**Matching a wanted band gap within crystals of two elements**

The aim here is to find, among 11 crystals of two elements, one with a band gap of 2.697 eV to within 0.300 eV. Each candidate gets its own r2SCAN+D4 calculation in VASP 6.6.1, one after the other. For the geometry, we relied on structures relaxed earlier with PBE.

The mean atomic mass is already known for every candidate and is listed below.

```
candidate    structure  mean atomic mass (u)
CO2           P4_12_12                    15
HgTe       zinc blende                   164
GaF3              R-3c                    32
BaCu          P6_3/mmc                   100
BaCu         CsCl type                   100
AlF3              R-3c                    21
SiO2            rutile                    20
CuAu            P4/mmm                   130
Al2S3             R-3c                    30
NaAg2      cubic Laves                    80
HgTe            P3_221                   164
```

Among crystals of two elements, a higher mean atomic mass has mostly gone with a smaller band gap in earlier results, so that is our guide here. The search opens with HgTe (P3_221). Its band gap is 0.787 eV. That is too low, so we moved to a crystal with a lower mean atomic mass: CuAu, at 130 u. It gives 0.000 eV. With CuAu, the value went the wrong way. So the mean atomic mass is only part of the picture, and we continue. Since we fell short, the next candidate is NaAg2, whose mean atomic mass is lower at 80 u. It comes out at 0.000 eV. The value is too low, so we went for Al2S3, which has a lower mean atomic mass of 30 u. It gives 2.895 eV. So this is the crystal we were looking for, and the search ends after four runs.